The task is to tune the share of S replaced by Se for Cu3AsS4 (P-43m) until its volume per atom is 19.8 Å³, give or take 0.2 Å³. Each run is an r2SCAN-L calculation in VASP 6.6.1. The available settings are 0, 25, 50, 75 and 100 %. No other values can be run.

The search begins at 50 %, where the value is 20.1 Å³.
Too high. With one point the direction is unclear. A second run at 75 % gives 21.0 Å³.
Wrong direction. Next run: 25 %, on the other side. Result: 19.3 Å³.
We stop here with no setting found. The results for 25 % and 50 % lie on either side of 19.8 Å³, and no setting lies between them. Both miss the tolerance. The closest result is 20.1 Å³, from 50 %. The target would be reached at about 41 % on a straight line.